## Adjusting the pressure to obtain the required mean nearest-neighbour distance in In5AsP4 (I-4)

The aim is to find the pressure at which the mean nearest-neighbour distance of In5AsP4 (I-4) reaches 2.56 Å, to within 0.01 Å. This is answered with GFN1-xTB calculations in tblite 0.8.0. The available runs are restricted to 0, 2, 4 and 6 GPa.

Starting at 0 GPa yields 2.59 Å. The value so far is too high. Since pressure usually brings the atoms closer together, the next setting lies on the side this indicates, and 4 GPa gives 2.54 Å. A straight line through the last two runs reaches the target at about 2.4 GPa. The nearest available setting is 2 GPa, which gives 2.56 Å. That lies within tolerance of the target of 2.56 Å, and the search stops after three runs.